Target elastic constant C12 48.64 GPa, tolerance 2.00 GPa, among 12 crystals that contain chlorine. Calculations one candidate at a time, SevenNet-0 in SevenNet.

Earlier calculations give the following mean nearest-neighbour distance for the candidates.

| candidate | structure | mean nearest-neighbour distance (Å) |
|---|---|---|
| LiCl | rock salt | 2.568 |
| Sr2TiN2Cl2 | I4/mmm | 2.419 |
| Au2ClO3 | R-3m | 2.204 |
| TbY2ClO4 | P4/mmm | 2.367 |
| LuY2ClO4 | P4/mmm | 2.348 |
| SrCl2 | fluorite | 3.053 |
| Y2ScClO4 | P4/mmm | 2.331 |
| CuAgCl2 | P3m1 | 2.390 |
| CsCl | rock salt | 3.497 |
| K2GaCuCl6 | Fm-3m | 2.651 |
| Pb2ClF3 | R3m | 2.560 |
| CsGaCl3 | cubic perovskite | 2.826 |

The choice of candidate relies on earlier results for crystals that contain chlorine, in which a larger mean nearest-neighbour distance mostly came with a lower elastic constant C12. First run on Y2ScClO4: 67.14 GPa. The result is too high. The next candidate is K2GaCuCl6, with a larger mean nearest-neighbour distance of 2.651 Å. It gives 49.29 GPa. The target was 48.64 GPa, and this crystal meets it. Search stopped after two runs.